**How share of Ga replaced by In controls the band gap of Ga3AsP2 (Cmc2_1)**

For Ga3AsP2 (Cmc2_1), the band gap depends on share of Ga replaced by In. Which value gives 0.45 eV, within 0.01 eV? PBE+D3 calculations in GPAW 26.7.0 decide. Before these calculations, the crystal structures had been relaxed with another method, PBEsol. For this search, the available settings are 0, 16.7, 66.7, 83.3 and 100 %. Values in between cannot be calculated.

The first run, at 16.7 %, gives 1.02 eV.
The result is too high. One run says nothing about direction. So 83.3 % is tried. The result is 0.48 eV.
Still short of the target. Going further, to 100 %, gives 0.41 eV.
So no available setting works. The neighbours 83.3 % and 100 % bracket 0.45 eV, but both results fall outside the tolerance. 83.3 % is closest, with 0.48 eV. A straight line through the two results meets the target at roughly 90 %.